**The strain along [111] under uniaxial stress at which Al2CoIr (Heusler) attains a given Fermi velocity**

The strain along [111] under uniaxial stress is sought at which Al2CoIr (Heusler) has a Fermi velocity of 3.63 ×10⁵ m/s, within 0.01 ×10⁵ m/s, using calculations with LDA in SIESTA. The calculations start from structures relaxed earlier with PBEsol. Runs could be performed at -1, 0, +1 and +2 % and at no other settings.

Starting at 0 %, the result is 3.67 ×10⁵ m/s. The value is too high, but one run cannot show the direction. A second run at +2 % gives 3.60 ×10⁵ m/s.

A linear estimate from the last two runs puts the target near +1.1 %. The closest setting available is +1 %, which gives 3.63 ×10⁵ m/s. This lies within the tolerance, and the search ends after three runs.